Goal: a volume per atom of 20.799 Å³ for Si (diamond), within 0.090 Å³, by varying the biaxial strain in the (110) plane. All runs use SCC-DFTB in DFTB+ 25.1. Runs are possible only at -3, -1.5, 0, +1.5 and +3 %.

The search starts at 0 % with a result of 20.340 Å³.

So far the value is too low. Given that stretching a crystal usually gives it more volume, +1.5 % is run next and produces 20.791 Å³.

With this result inside the tolerance, the search for 20.799 Å³ is complete.